Finding the strain along [110] under uniaxial stress for a target band gap in GeO2 (rutile)

For GeO2 (rutile), the band gap depends on the strain along [110] under uniaxial stress. This search finds the strain along [110] under uniaxial stress that gives a band gap of 3.711 eV, within 0.010 eV. The calculations are done with HSE06 in VASP 6.6.1. The crystal structures were relaxed beforehand with r2SCAN. The available settings are limited to -2, -1, 0, +1 and +2 %.

A first calculation is made at +2 %. It returns 3.654 eV. An extreme setting was used first. Its result is too low. This leaves the settings on one side only. The workflow selects 0 % from them and obtains 3.776 eV. A straight line through the last two runs reaches the target at about +1.1 %. The nearest available setting is +1 %. The run at +1 % gives 3.713 eV. The result matches the target of 3.711 eV within the tolerance. No further runs are needed.